### Picking from crystals of space group Pnma by volume per atom

The question now is which of 12 crystals of space group Pnma has a volume per atom of 16.042 Å³, to within 0.900 Å³. I calculate the volume per atom with r2SCAN in VASP 6.6.1, one candidate at a time. The following table gives the mean atomic mass of the candidates, which is known beforehand.

```json
[
  {"candidate": "BiSeBr", "mean atomic mass (u)": 123},
  {"candidate": "NiGe", "mean atomic mass (u)": 66},
  {"candidate": "TiGe", "mean atomic mass (u)": 60},
  {"candidate": "BaSi2", "mean atomic mass (u)": 64},
  {"candidate": "LiTa2O5", "mean atomic mass (u)": 56},
  {"candidate": "LiZnF3", "mean atomic mass (u)": 26},
  {"candidate": "Ba2CdS3", "mean atomic mass (u)": 81},
  {"candidate": "Ba2CdSe3", "mean atomic mass (u)": 104},
  {"candidate": "Mn3C", "mean atomic mass (u)": 44},
  {"candidate": "Ba2CdTe3", "mean atomic mass (u)": 128},
  {"candidate": "ZnBiS", "mean atomic mass (u)": 102},
  {"candidate": "LaInO3", "mean atomic mass (u)": 60}
]
```

I rely on a pattern seen earlier for crystals of space group Pnma: those with a higher mean atomic mass mostly show a larger volume per atom. The first candidate is Ba2CdSe3. It gives 31.722 Å³. Too high, then. I move to LiTa2O5, whose mean atomic mass is lower at 56 u, and get 12.617 Å³. Too low, then. I move to BaSi2, whose mean atomic mass is higher at 64 u, and get 29.481 Å³. The result is too high. The next candidate should have a lower mean atomic mass, so I take TiGe, with 60 u, and obtain 15.965 Å³. That meets the target 16.042 Å³ within the tolerance, so the search ends with this crystal.